**CaVO3 (cubic perovskite): adjusting the pressure to reach a set density**

Suppose we need CaVO3 (cubic perovskite) with a density of 4.17 g/cm³, within 0.01 g/cm³. Which pressure achieves this? Calculations with PBE in GPAW will tell. Calculations are available only at the following settings: 0, 3, 6, 9 and 12 GPa.

The first run, at 3 GPa, gives 4.23 g/cm³. Physics tells us that pressure raises the density. With the current value too high, the search moves to 0 GPa, which gives 4.17 g/cm³. We have reached the target of 4.17 g/cm³ within the tolerance, so we stop.